At what strain along [100] under uniaxial stress does the mean nearest-neighbour distance of Fe2Ni9Pt (Cmmm) come to 2.458 Å, within 0.001 Å? This is settled by calculations with UPET 0.3.1 using PET-OMat-S. Because runs can be performed only at -1.6, -0.8, 0, +0.8 and +1.6 %, the discussion that follows is confined to these settings.

The first run, at 0 %, gives 2.476 Å. The result so far was too high, and since stretching a crystal usually moves its atoms apart, the next run used -1.6 %, which gave 2.458 Å. As this result falls within the tolerance around the target of 2.458 Å, the search stopped at this point.